For Ti4Al2CN (P-3m1), the strain along [1-100] under uniaxial stress is sought at which the mean nearest-neighbour distance equals 2.2585 Å within a tolerance of 0.0008 Å. The calculations use PBEsol in VASP 6.6.1. At settings other than -1.5, -1, -0.5 and 0 %, no runs could be done.

The search begins at 0 %, where the result is 2.2643 Å. The current result is too high, and stretching a crystal usually moves its atoms apart. This fixes the side on which the next setting is chosen. At −1 % the calculation gives 2.2565 Å. The target lies between the results at −1 % and 0 %. The next run is therefore at −0.5 %, between the two, and gives 2.2604 Å. Between the adjacent settings −1 % and −0.5 % the result passes the target of 2.2585 Å without either value lying within the tolerance. The nearest result is that of −0.5 %, 2.2604 Å. Interpolating linearly, the target would be reached at about −0.74 %.